For TaW (Cmmm), I searched for the biaxial strain in the (001) plane that gives a density of 18.14 g/cm³, within 0.03 g/cm³. The runs used PBEsol in VASP 6.6.1. I can only run it at -1.2, 0, +1.2 and +2.4 %.

At 0 %, the first result is 18.33 g/cm³. The current value is too high. The relevant fact here is that stretching a crystal usually lowers its density. Following it, the next setting is +2.4 %. That run gives 17.91 g/cm³. From the last two runs, a linear estimate gives about +1.1 %. The closest available choice is +1.2 %. The result there is 18.13 g/cm³. This one is within the tolerance. The search is finished.